**Finding the biaxial strain in the (001) plane that brings Mn2SiGe (P2_1) to a chosen Sommerfeld coefficient**

To find where the Sommerfeld coefficient of Mn2SiGe (P2_1) comes to 7.0 mJ/(K²·mol of atoms), within 0.1 mJ/(K²·mol of atoms), we vary the biaxial strain in the (001) plane and calculate each setting with PBEsol+DMFT in w2dynamics. We take the structures as relaxed with PBEsol and do not relax them again. The DMFT results are for the paramagnetic state at 600 K. We can compute the crystal only at -1.6, -0.8, 0, +0.8 and +1.6 %.

A first calculation at +1.6 % yields 7.3 mJ/(K²·mol of atoms). No setting lies past the first one, and that first run gives a value that is too high. The search therefore turns to the remaining side and tries 0 %, which produces 6.8 mJ/(K²·mol of atoms). A linear estimate places the target around +0.64 %. We take the nearest setting, +0.8 %, and obtain 7.0 mJ/(K²·mol of atoms). That is within the tolerance, so the search stops here.